### Which biaxial strain in the (001) plane gives Si2Ge2Sn (Cm) the wanted mean nearest-neighbour distance

Using VASP 6.6.1 with r2SCAN, we vary the biaxial strain in the (001) plane for Si2Ge2Sn (Cm) until its mean nearest-neighbour distance comes to 2.445 Å, within 0.001 Å. Calculations can be done at 0, +0.5, +1 and +1.5 % only, which sets the resolution of the answer.

We start at +1 % and obtain 2.440 Å.

So far the result is too low. It is known that stretching a crystal usually moves its atoms apart. This points to +1.5 % as the next setting, which yields 2.445 Å. This is within the tolerance, so the search stops here.